At what biaxial strain in the (100) plane does the mean nearest-neighbour distance of Ta4Co6CuRh (Cm) reach 2.4921 Å, to within 0.0020 Å? This question is addressed here by calculations with SevenNet-l3i5 in SevenNet. The set of settings at which calculations were possible is limited to -2.4, -1.6, -0.8 and 0 %.

Calculated at -0.8 %, the value is 2.4870 Å. At this stage the result is too low. It is known that stretching a crystal usually moves its atoms apart, and the search therefore moves to 0 %. This setting gives 2.4920 Å. This lies within the tolerance around the target of 2.4921 Å, and the search ends after two runs.